Searching crystals of space group P3m1 that contain nitrogen for a given formation energy

Among 13 crystals of space group P3m1 that contain nitrogen, I look for one with a formation energy of -0.85 eV/atom, allowing 0.05 eV/atom either way. Each candidate is calculated separately with PBEsol in Quantum ESPRESSO 7.5. Earlier calculations give the volume per atom of each candidate, listed in the table below.

| candidate | volume per atom (Å³) |
|---|---|
| Zr2VCN2 | 10.9 |
| W5MoN6 | 11.6 |
| Al3P2N | 16.8 |
| Ta3CrMo2N6 | 9.9 |
| AlGa3SbN3 | 14.8 |
| Al7GaN8 | 10.6 |
| ScGa4InN6 | 12.5 |
| YAl3N4 | 12.1 |
| AlInSbN | 21.3 |
| GaIn2N3 | 14.1 |
| ZrNbCN | 11.4 |
| Zr2HfC2N | 12.3 |
| Ga2InN3 | 12.7 |

Earlier results for crystals of space group P3m1 that contain nitrogen show that those with a larger volume per atom mostly have a higher formation energy. I use this to guide my choice. The first candidate is W5MoN6. Its formation energy comes out as -0.24 eV/atom. To bring the value down, I go to a crystal with a smaller volume per atom: Ta3CrMo2N6 (9.9 Å³). It gives -0.88 eV/atom. This candidate is the one I wanted, found after two runs.